# Screening crystals of space group P2/m for a target volume per atom

The target was a volume per atom of 20.300 Å³, within 0.300 Å³. The candidates were 12 crystals of space group P2/m. I calculated one at a time, with PBE+D3(BJ) in GPAW 26.7.0. The table lists the mean atomic mass of each candidate. These values were known beforehand.

<table>
<tr><th>candidate</th><th>mean atomic mass (u)</th></tr>
<tr><td>ZrTiSn2Se8</td><td>84.0</td></tr>
<tr><td>Zr3VS8</td><td>48.4</td></tr>
<tr><td>NbMoS4</td><td>52.8</td></tr>
<tr><td>Zr3TaS8</td><td>59.3</td></tr>
<tr><td>Al4Se3S3</td><td>44.1</td></tr>
<tr><td>TaPtS4</td><td>84.0</td></tr>
<tr><td>TaPt3Se2S6</td><td>93.0</td></tr>
<tr><td>Zr3TaSe8</td><td>90.5</td></tr>
<tr><td>Zr3TaTe8</td><td>123.0</td></tr>
<tr><td>Sb4Te3S3</td><td>96.6</td></tr>
<tr><td>VAlTe4</td><td>98.1</td></tr>
<tr><td>VAlSe4</td><td>65.6</td></tr>
</table>

Earlier results help here. For crystals of space group P2/m, those with a higher mean atomic mass mostly show a larger volume per atom. So the mean atomic mass guides the search.

1. The first candidate was Al4Se3S3. Its volume per atom came out at 19.780 Å³.
2. The value was too low, so the next candidate needed a higher mean atomic mass. Zr3VS8 has 48.4 u. Its result was 20.348 Å³.

This one fits, so I stopped here.